For WS2 (P6_3/mmc), we look for the biaxial strain in the (0001) plane that gives a density of 7.58 g/cm³ (within 0.02 g/cm³). Calculations with LDA in Quantum ESPRESSO 7.5 will tell us. Keep in mind that we cannot pick any setting we like. Runs exist for 0, +1.2, +2.4 and +3.6 % and nothing else.

We begin with a run at 0 %. It returns 8.04 g/cm³. We are too high at the moment. Recall that stretching a crystal usually lowers its density. This points us to +2.4 %, which gives 7.74 g/cm³. A linear estimate gives about +3.7 %. We pick +3.6 %, the closest available setting. The run gives 7.59 g/cm³. The result lies within the tolerance. The search is over after three runs.